This section looks for a minimum direct gap of 3.32 eV, within 0.10 eV, among 11 crystals that contain silver. We compute the minimum direct gap of each candidate separately, with HSE06@PBE in GPAW. A separate relaxation with PBEsol gave the crystal structures used here. For all candidates, the mean atomic mass is known in advance. It is given below.

```
candidate            mean atomic mass (u)
AgNO3 (R-3c)                         34.0
Cs2AlAgF6 (Fm-3m)                    51.5
AgSbO2 (C2/m)                        65.4
Ag2SiSnCO7 (P2_1/m)                  40.5
GaInAg2Se4 (I-4)                     89.5
TaNbAg2O6 (Amm2)                     58.6
Na6LiAgS4 (C2/m)                     31.7
Ag5PS4I2 (Amm2)                      79.4
AgInTe2 (I-42d)                     119.5
K2AgBiI6 (Fm-3m)                    115.6
KAgH2O2 (Pma2)                       30.2
```

Among crystals that contain silver, earlier results link a higher mean atomic mass to a smaller minimum direct gap in most cases. This guides the search. We start with AgInTe2. The calculated minimum direct gap is 0.88 eV. Since the result is too low, TaNbAg2O6 comes next. Its mean atomic mass of 58.6 u is lower. The calculation gives 3.33 eV. This is the crystal that was sought.